# Search among crystals of 5 elements for a given formation energy

Of 10 crystals of 5 elements, the one whose formation energy equals -2.536 eV/atom to within 0.090 eV/atom is to be identified. Calculations are done singly, with PBE using CP2K. The mean nearest-neighbour distance of each candidate is known from earlier calculations and is listed below.

```
candidate	structure	mean nearest-neighbour distance (Å)
Zn2Cd2GeSn3O12	R3	2.0428
Ti2TaNiPd2Ge3	Amm2	2.5174
BaCaHfSnO6	I-4	2.1943
ZnCd2HgSe3S	Pm	2.5359
BaSrTa2N2O4	I-42m	2.2065
BaSrRuSnO6	I-4	2.1693
ZrHfNbNiSi4	Pm	2.4856
Cd4Hg4Te3Se4S	Imm2	2.7063
MgHfTiPbO6	R3m	2.0168
Al3In3Sb3As2P	Cm	2.6017
```

Among crystals of 5 elements, a larger mean nearest-neighbour distance has in earlier results mostly gone with a higher formation energy, and the selection is made accordingly.

Starting with BaSrRuSnO6, the result was -1.855 eV/atom. The value lies above the target. The next calculation was for MgHfTiPbO6, which has a smaller mean nearest-neighbour distance (2.0168 Å), and the result was -2.585 eV/atom. This identifies the crystal in question, and no further candidates were examined.